There are 13 crystals that contain silicon to choose from. The target is a density of 13.43 g/cm³, with a tolerance of 0.30 g/cm³. The candidates are calculated one after another with r2SCAN in GPAW. For all candidates, the mean atomic mass is already available. The following table lists it.

```
candidate             mean atomic mass (u)
Pd4Pt2Si3 (Amm2)                    100.01
Ti3MoSi4 (Pmmm)                      43.99
MnSi2 (fluorite)                     37.04
SiC (Imm2)                           20.05
ZrVSi4 (F222)                        42.42
HfTi2V2Si3 (Pmmm)                    57.55
Hf2TiSiO8 (Pm)                       46.74
Si2GeSnO8 (P3m1)                     31.29
Pd2SiSn (Pmn2_1)                     89.91
VNiSi (half-Heusler)                 45.91
Pt4SiGe3 (I4mm)                     128.29
Ta3Si2Ge4 (C2)                       98.84
NbMoSi2Ge2 (F222)                    65.05
```

We use a trend to guide the search. For crystals that contain silicon, earlier results link a higher mean atomic mass to a higher density in most cases. The first crystal to be calculated is Pd4Pt2Si3. It gives 11.52 g/cm³. The value lies below the target. A crystal with a higher mean atomic mass is therefore next. This is Pt4SiGe3, at 128.29 u. The result is 13.58 g/cm³. The target of 13.43 g/cm³ is met within the tolerance. The search over crystals took two runs.